Search over strain along [111] under uniaxial stress for the target transverse strain of Ni3Si (Cu3Au type)

This search looks for the strain along [111] under uniaxial stress at which the transverse strain of Ni3Si (Cu3Au type) comes to -0.19 %, within 0.04 %, using PBE in VASP. For this question, the workflow performs runs at -1.6, -0.8, +0.8 and +1.6 % and at no intermediate setting.

The search begins at -0.8 %, with a result of 0.20 %.

Because a crystal that is stretched in one direction usually shrinks across it, a result that is too high points to +1.6 % as the next setting. That run gives -0.37 %.

A straight line through the last two runs reaches the target at about +0.84 %. The nearest available setting is +0.8 %, which gives -0.19 %.

The result matches the target of -0.19 % within the tolerance, and the search stops after three runs.

The table below lists all runs described above in the order in which they were made.

```
strain (%)  transverse strain (%)
-0.8                         0.20
1.6                         -0.37
0.8                         -0.19
```